To find the biaxial strain in the (11-20) plane at which AlGa2As2P (P3m1) attains an electronic permittivity of 9.64, within 0.01, we performed a series of r2SCAN calculations with the unnamed code. Since runs are possible only at -1.5, -0.75, 0 and +0.75 %, the answer is restricted to these values.

We began at 0 %, where the calculation yields 9.74. Being too high, this result called for a second run to establish the direction of change. At -1.5 %, we obtain 9.61.

The target therefore lies between the results at -1.5 % and 0 %, so the next calculation was made at -0.75 %, between the two. It gives 9.66. The target of 9.64 falls between the results obtained at -1.5 % and -0.75 %, which are neighbours among the available settings. Neither result is within the tolerance, however, and the search therefore found no setting. The closest is -0.75 %, which gave 9.66, while linear interpolation puts the crossing at about -1.05 %.

The runs described above are summarized in the following table in the sequence in which they were made.

| strain (%) | electronic relative permittivity |
|---|---|
| 0 | 9.74 |
| -1.5 | 9.61 |
| -0.75 | 9.66 |